Calculations with r2SCAN in GPAW were used to find the biaxial strain in the (0001) plane at which Si3Ge3N8 (P31c) has a minimum direct gap of 3.655 eV, within 0.060 eV. The answer has to be looked for among 0, +1, +2 and +3 %, since runs are possible at these settings only.

The first run, at +2 %, gave 3.770 eV. Too high a value was obtained, and one run does not show which way to go. A second run at +3 % gave 3.483 eV. The search ended without a suitable setting. The results for +2 % and +3 %, which are neighbours among the available settings, enclose the target of 3.655 eV, yet both lie outside the tolerance. +2 % comes closest, at 3.770 eV, and linear interpolation between the two gives about +2.4 % for the target.